Calculations with PBE+D3(BJ), run in GPAW 26.7.0, can tell us at which share of S replaced by As the lattice parameter a of TaMoS4 (P-6m2) comes to 3.1318 Å, within a tolerance of 0.0050 Å. The calculations can only be carried out at a fixed set of settings, namely 0, 2.78, 6.25 and 25 %.

A first calculation at 6.25 % yields 3.2194 Å. That is too high, and a single run does not show which way to move, so a second run is made at 0 %. It gives 3.2278 Å. Moving in that direction did not help, so we try 25 % on the opposite side and obtain 3.1345 Å. That result lies within the tolerance, and the search ends here, after three runs.